This search looked for a band gap of 5.12 eV, within 0.09 eV, among 16 crystals that contain tin. The band gap was computed candidate by candidate with HSEsol in VASP. Structure relaxation had been done earlier with PBE+D3(BJ).

Known values of the mean atomic mass for the candidates were as follows.

| candidate | structure | mean atomic mass (u) |
|---|---|---|
| MoSnSe4 | P-6m2 | 88 |
| SiSnS4 | P-4m2 | 46 |
| SnF4 | I4/mmm | 39 |
| GeSn2Se6 | P-31m | 87 |
| HfSnTe4 | P-3m1 | 135 |
| ZrSnS4 | P2/m | 56 |
| Sn2SeS3 | P2_1/m | 69 |
| Sn2SeS3 | Cm | 69 |
| Sn3Se4S2 | Cm | 82 |
| SnTe2 | P6_3mc | 125 |
| PtSnS4 | P-3m1 | 74 |
| TiSnSe2S2 | Pm | 65 |
| SnSeS | P1 | 77 |
| PtSnSe2S2 | Pm | 89 |
| SnSeS | C2/m | 77 |
| MgZnSn2O4 | P4/nmm | 49 |

The choice of candidates followed a trend seen in earlier results for crystals that contain tin: where the mean atomic mass was higher, the band gap was mostly smaller.

The first calculation, for Sn2SeS3 (Cm), returned 1.67 eV.

Below target, so the search moved to a lower mean atomic mass: SiSnS4 (46 u) gave 2.29 eV.

The result lay below the target. The next candidate, SnF4, had a lower mean atomic mass (39 u) and gave 5.09 eV.

This crystal met the target, so the search stopped here.